**A target density of states near the Fermi level among crystals that contain cobalt**

Candidates: 12 crystals that contain cobalt. Target density of states near the Fermi level: 0.49 states/eV per atom, within 0.02 states/eV per atom. Method: PBE in GPAW, one candidate at a time. The geometries are PBEsol-relaxed. For every candidate, the mean atomic mass is already known:

| candidate | mean atomic mass (u) |
|---|---|
| LiCo4Bi2P (P4/mmm) | 86 |
| TaCo6W (P-6m2) | 90 |
| MnCo2Ge (Heusler) | 61 |
| TiGaCo2 (P4/mmm) | 59 |
| CoAg (P4mm) | 83 |
| Hf2CoCu (P4/mmm) | 120 |
| Co4NiPd3 (Amm2) | 77 |
| BaIn2CoAg (I4mm) | 107 |
| Al2CoRu (P4/mmm) | 53 |
| CoP (Pnma) | 45 |
| AlCoNiRe (P4mm) | 83 |
| CoNiTe2 (R-3m) | 93 |

For crystals that contain cobalt, mean atomic mass and density of states near the Fermi level tend to rise together. Earlier results show a higher mean atomic mass mostly paired with a higher density of states near the Fermi level. This steers the choice. The first candidate is TaCo6W. Its density of states near the Fermi level comes out at 0.95 states/eV per atom. The value lies above the target. A candidate with a lower mean atomic mass is needed. CoP, at 45 u, gives 0.50 states/eV per atom. This crystal meets the target of 0.49 states/eV per atom. The search stops.